This study seeks the pressure that brings the volume per atom of Li2BiSbO6 (P4/m) to 11.681 Å³, within 0.040 Å³, by means of PET-MAD-S 1.6 calculations with UPET. The available runs are restricted to settings of 0, 3, 6, 9 and 12 GPa.

The search starts at 0 GPa and returns 11.945 Å³. The value obtained so far is too high. Since pressure lowers the volume per atom, the next run used 3 GPa, which gave 11.690 Å³. The value thus meets the target of 11.681 Å³ within the stated tolerance, and the search ends here after two runs.